Picking one of the crystals that contain silicon by its electronic permittivity

Goal: find which of 8 crystals that contain silicon has an electronic permittivity of 4.745, within 0.090. We calculate the electronic permittivity one candidate at a time with PBE in the unnamed code.

For each candidate, the band gap is already known from earlier calculations. The table collects these values.

```
candidate	structure	band gap (eV)
ZnAl6SiN8	Pm	3.37
SiC	wurtzite	2.31
Si4SnC5	P3m1	0.65
Hf3Si3N8	P-6	2.25
ZnSiN2	Pna2_1	3.20
Si3N4	I-43d	4.04
HfSiO4	F-43m	4.76
Li2CdSiTe4	I-4	1.66
```

For crystals that contain silicon, earlier results link a larger band gap to a lower electronic permittivity in most cases. That guides which candidate comes next.

Starting candidate ZnSiN2. Result: 5.188.

Too high. We pick Si3N4 with a larger band gap of 4.04 eV and obtain 4.707.

The calculation for Si3N4 returns 4.707, which meets the target after two runs.